# GaAs (zinc blende): finding the right shear strain between [110] and [001] for a target mean nearest-neighbour distance

So for GaAs (zinc blende), we're looking for the shear strain between [110] and [001] where the mean nearest-neighbour distance comes out at 2.4636 Å, within 0.0020 Å. The runs are GFN1-xTB, done in tblite. We can't pick any setting we like. We can run at 0, +2.25, +4.5 and +6.75 %, and only there.

First run: 0 %. Result: 2.5008 Å. The first run used the extreme setting. Its value came out too high. That leaves one direction. We try +4.5 % and get 2.4755 Å. The straight line through the last two results reaches the target near +6.6 %. So next is +6.75 %, the closest we have. That gives 2.4639 Å. That is within the tolerance. We stop here.